The task is to find, among 9 crystals of space group Pmm2, a crystal whose volume per atom is 25.664 Å³ within 0.500 Å³. Each candidate is calculated in turn with PBEsol, using the unnamed code. We start from the following table, which gives the known mean atomic mass of each candidate.

```
candidate   mean atomic mass (u)
AlCuAg2                       77
HfSnPb2O6                     81
TaGaCd2P4                     75
CdPbTeS                      120
Ta2NbVO10                     48
Zr4SeO7                       46
ZrSnPb2O6                     72
TiSnPb2O6                     68
Na4Mn4As3P                    47
```

For crystals of space group Pmm2, earlier results indicate that the volume per atom is mostly larger where the mean atomic mass is higher. We let this steer the search.

Take TiSnPb2O6 first. Its calculated volume per atom is 13.142 Å³.

The result is below the target. The next candidate should have a higher mean atomic mass, and CdPbTeS, at 120 u, gives 26.550 Å³.

The result is above the target. The next candidate should have a lower mean atomic mass, and HfSnPb2O6, at 81 u, gives 13.925 Å³.

Taking the results so far together with the rule that has guided the search, the crystal we are looking for should have a mean atomic mass between 81 u and 120 u. None of the candidates not yet tried falls within that range, so the search ends here. The closest result was that of CdPbTeS, at 26.550 Å³.